**Screening crystals of four elements for a target formation energy**

This search covers 12 crystals of four elements. The target formation energy is -0.4853 eV/atom, with a tolerance of 0.1000 eV/atom. One candidate at a time is calculated with PBEsol, using VASP.

The table below gives the mean nearest-neighbour distance for each candidate. These values come from earlier calculations.

| candidate | structure | mean nearest-neighbour distance (Å) |
|---|---|---|
| Zn4Hg2SeS5 | P3m1 | 2.38 |
| La3ScAl2O9 | Cmmm | 2.03 |
| Sc3GaIn4N8 | P3m1 | 2.08 |
| Si2SnS5O | P1 | 2.00 |
| Mg4PbAs2P2 | P4/mmm | 2.62 |
| VRuBi2O6 | P4/mmm | 2.08 |
| ScZrBC2 | Cmcm | 1.79 |
| Al3Mo3SiGe2 | C2 | 2.59 |
| La2TiPbO6 | R-3 | 2.10 |
| ZrTiVSi6 | P2 | 2.54 |
| Ga4InSbN4 | R3m | 2.04 |
| CsLiTa2O6 | R3m | 2.03 |

We use a rule from earlier results for crystals of four elements. In these crystals, the formation energy mostly rises with the mean nearest-neighbour distance. So a larger mean nearest-neighbour distance points to a higher formation energy.

1. We start with La2TiPbO6. The calculation gives -2.8952 eV/atom.
2. The result is too low. The search moves to a larger mean nearest-neighbour distance. The next candidate is Mg4PbAs2P2, at 2.62 Å. It yields -0.2065 eV/atom.
3. A linear estimate from the last two results points to a mean nearest-neighbour distance of about 2.57 Å. The closest remaining candidate is Al3Mo3SiGe2, with 2.59 Å. Its result is -0.3614 eV/atom.
4. The value is too high. We therefore choose a crystal with a smaller mean nearest-neighbour distance. That crystal is ZrTiVSi6, with 2.54 Å. It gives -0.5848 eV/atom.

This is within the tolerance of the target. This crystal is the one we were looking for.